I wanted to find out which of 14 crystals that contain indium had a shear modulus of 135.6 GPa, within 4.0 GPa. The candidates were calculated one at a time with PET-OMAD-S in UPET. For each candidate, the formation energy was known from earlier calculations. The values were as follows.

| candidate | formation energy (eV/atom) |
|---|---|
| GaIn2Sb3 (P3m1) | -0.07 |
| AlIn3As3P (Pm) | -0.26 |
| Ti6AlInC2 (Pmma) | -0.64 |
| In2Au (antifluorite) | -0.24 |
| In4As3P (Pmm2) | -0.20 |
| AlGa2In2As5 (Imm2) | -0.27 |
| AlInSe2 (C2/c) | -0.65 |
| In8SbAs6P (Pmm2) | -0.17 |
| YSc4Al4InN10 (P-1) | -1.44 |
| In6SbAsP4 (C222) | -0.16 |
| Sc6In2CN (Fm-3m) | -1.00 |
| YInN2 (P4/nmm) | -0.87 |
| Sc2Al2GaInN6 (C2) | -1.06 |
| GaInBiAs (Pmm2) | -0.05 |

The choice was guided by earlier results for crystals that contain indium, in which a higher formation energy was mostly found together with a lower shear modulus.

I started with AlGa2In2As5, which gave 29.6 GPa. To bring the value up, a candidate with a lower formation energy was needed. The choice was YSc4Al4InN10, at -1.44 eV/atom, and its result was 135.4 GPa. The result was within the tolerance, so this crystal was the one looked for.